For AlGa4InN6 (P3m1), we seek the strain along [0001] under uniaxial stress giving a band gap of 1.195 eV, with a tolerance of 0.010 eV, from revPBE calculations carried out in GPAW. Prior to these calculations, the structures were relaxed with PBEsol. Calculations are available only at -3, -2, -1 and 0 %.

At -3 %, the first calculation yields 1.350 eV.

At the extreme setting the first result was too high, which leaves settings on one side only. The next run, at -1 %, gave 1.197 eV. This result lies within the tolerance, which ends the search after two runs.